Target ionisation energy: candidates among sheets that contain antimony

The aim is to find, among 15 sheets that contain antimony, one with an ionisation energy of 6.9 eV to within 0.1 eV. Each candidate is calculated in turn with LDA in CP2K 2026.2.

For each candidate, the band gap is known from earlier calculations and is shown below.

| candidate | form | band gap (eV) |
|---|---|---|
| Sb2Te3 | 3 layers | 0.26 |
| BiSbN2F2 | 2 layers | 1.64 |
| Sn2BiSb3Te8 | single layer | 0.64 |
| Bi5SbTe9 | single layer | 0.84 |
| Sb4Se5S | single layer | 0.82 |
| BiSbCl6 | single layer | 2.72 |
| SnSb2Te4 | 2 layers | 0.32 |
| Bi2Sb2Te5S | single layer | 0.63 |
| BiSbSeS2 | single layer | 0.56 |
| Ge3Sb2O9 | 2 layers | 3.46 |
| Ge2Sb2S5 | single layer | 0.50 |
| Bi3SbSe6 | single layer | 0.67 |
| Bi3SbTe4Se2 | single layer | 0.75 |
| Bi3SbTe3Se3 | single layer | 0.46 |
| Bi2Sb2Se3S3 | single layer | 0.52 |

In earlier results for sheets that contain antimony, the band gap and the ionisation energy mostly rose together, with a larger band gap matching a higher ionisation energy. This informs which candidate comes next.

First, Sb4Se5S: the result is 5.3 eV. To raise the value, the next candidate has a larger band gap. This is BiSbCl6 at 2.72 eV, giving 7.4 eV. The result exceeds the target. We move to a smaller band gap and take BiSbN2F2 (1.64 eV), which yields 6.9 eV. With this, the crystal that was looked for is found.